## Finding the biaxial strain in the plane normal to [001] that gives TiO2 (anatase) the band gap we want

Here is how I looked for the biaxial strain in the plane normal to [001] that brings the band gap of TiO2 (anatase) to 2.51 eV, within 0.02 eV. All runs used PBE in the unnamed code. The setup allows runs at -4.24, -3.66, 0 and +0.75 %, but not at any other setting.

First I tried 0 % and got 2.13 eV.

Too low, but with only one run I couldn't tell which way to move. A second run at −3.66 % gave 2.48 eV.

Drawing a straight line through the last two results puts the target near −3.97 %, so I went to the closest setting, −4.24 %, and got 2.52 eV.

Since that falls inside the tolerance, no further runs were needed. In total it took three runs.

I have put every run mentioned above into the table below, listed in the order they were carried out.

| strain (%) | band gap (eV) |
|---|---|
| 0 | 2.13 |
| −3.66 | 2.48 |
| −4.24 | 2.52 |